The aim was to find the share of Ni replaced by Pd at which the volume per atom of Ni (fcc) reached 12.5 Å³, within 0.2 Å³. This was answered with PBEsol calculations in VASP 6.6.1. The set of settings was fixed in advance at 0, 25, 50, 75 and 100 %, so runs could be made at these values only.

The first run, at 75 %, gave 13.6 Å³. Too high so far. One run alone could not show the direction, and a second was made at 50 %, with 12.6 Å³. This was close enough to 12.5 Å³, and the search was closed after two runs.